We want to find the share of P replaced by N at which TaNbP2 (C2) has a transverse speed of sound of 4.0 km/s, give or take 0.1 km/s. To do so, we run calculations with PET-OMat-S in UPET. Only the following settings can be computed: 33.3, 66.7, 83.3 and 100 %.

The search opens at 100 %, with a result of 4.4 km/s. The first run already used a setting at one end of the available range, and its result came out too high. That leaves only settings on one side to try, so the next run uses 66.7 %. It gives 3.5 km/s. A linear estimate from the last two runs puts the target near 85 %. The nearest setting we can use is 83.3 %, and it yields 4.0 km/s. The value now falls within the accepted range around the target, so the search is complete after three runs.